### Picking a crystal by its mean nearest-neighbour distance among crystals of space group Fm-3m that contain oxygen

Which of these 9 crystals of space group Fm-3m that contain oxygen has a mean nearest-neighbour distance of 2.1488 Å, within 0.0040 Å? We calculate the mean nearest-neighbour distance one candidate at a time with WC in SIESTA.

We already have the mean atomic mass of each candidate, shown below.

```
candidate  mean atomic mass (u)
Sr2ZrTiO6                  41.0
Ba2ZnWO6                   62.0
BaSrHf2O6                  67.8
Ba2ZrSnO6                  58.1
Ba2NbFeO6                  51.9
Ba2NaReO6                  58.0
Ba2TiPbO6                  62.6
Ba2LaAsO6                  58.4
Ba2LiRuO6                  47.9
```

Among crystals of space group Fm-3m that contain oxygen, a higher mean atomic mass has mostly gone with a larger mean nearest-neighbour distance in earlier results. That guides which candidate we try. We start with Ba2NaReO6: 2.1320 Å. Too low, which points to a higher mean atomic mass. Ba2TiPbO6, at 62.6 u, gives 2.1730 Å. Drawing a line through the last two points, the target sits near a mean atomic mass of 59.9 u. Ba2LaAsO6 comes closest with 58.4 u and gives 2.1500 Å. So this crystal is the one we were looking for.